Here the strain along [111] under uniaxial stress is varied until the calculated minimum optical phonon frequency of Li2Te (antifluorite) lies within 1.0 cm⁻¹ of 248.9 cm⁻¹. All runs use PBEsol in Quantum ESPRESSO 7.5. Calculations are limited to a fixed set of settings, namely -1.2, 0, +1.2 and +2.4 %.

The initial run is made at +2.4 % and returns 238.3 cm⁻¹.

With the starting setting at the edge of what is available and its result below the target, the search can only proceed in one direction. It moves to +1.2 %, where the calculation returns 248.7 cm⁻¹. This meets the target within the allowed tolerance, and the search ends with two runs in total.